For BaAlGeH (P3m1), the biaxial strain in the (0001) plane is varied until the strain normal to the plane reaches −0.8 % within 0.2 %. All runs use PBEsol in Quantum ESPRESSO. Calculations can be performed at -2, -1, +1 and +2 % only.

The first run, at +2 %, gives −1.6 %. −1 % is chosen next because the value is too low and a crystal that is stretched in a plane usually gets thinner across it. The calculation returns 0.8 %.

A straight line through the last two runs reaches the target at about +1.0 %. The nearest available setting is +1 %, which gives −0.8 %. This is within the tolerance of the target, and the search ends after three runs.

The following table records every run in the sequence in which it was carried out.

| strain (%) | normal strain (%) |
|---|---|
| 2 | −1.6 |
| −1 | 0.8 |
| 1 | −0.8 |